A target degree of spin polarisation near the Fermi level among crystals that contain titanium

Which of 13 crystals that contain titanium has a degree of spin polarisation near the Fermi level of 42.1 %, within 1.0 %? The degree of spin polarisation near the Fermi level is calculated with PBEsol in SIESTA for one candidate at a time. The following table gives the known mean atomic mass of each candidate.

```
candidate	mean atomic mass (u)
Hf2Ti2CrN5 (I4mm)	57
TiCr2S4 (C2/m)	40
HfTiCrN3 (Imm2)	53
TiCoCu2 (Pmmm)	58
TiCu (NiAs type)	56
Ti2Al3Co3 (R3m)	44
ScTiO3 (R-3c)	28
Ti3VS6 (R-3)	39
TiCr4C5 (R-3m)	32
TiRuO4 (Cmmm)	35
HfTiCr2N2 (Pm)	60
TiMnSi2 (Pmn2_1)	40
TiRuBi2O6 (P4/mmm)	66
```

Earlier results for crystals that contain titanium show that those with a higher mean atomic mass mostly have a lower degree of spin polarisation near the Fermi level, which guides the choice among these candidates.

For TiRuBi2O6, the first candidate, the result is 12.6 %. With the result below the target, Ti2Al3Co3 is chosen for its lower mean atomic mass of 44 u. It gives 33.1 %. A straight line through the last two results puts the target at a mean atomic mass of about 34 u. Of those left, TiRuO4 comes nearest (35 u), and it gives 37.3 %. Too low a result calls for a lower mean atomic mass, and TiCr4C5, with 32 u, gives 42.2 %. The crystal thus meets the target within the tolerance, and the search ended.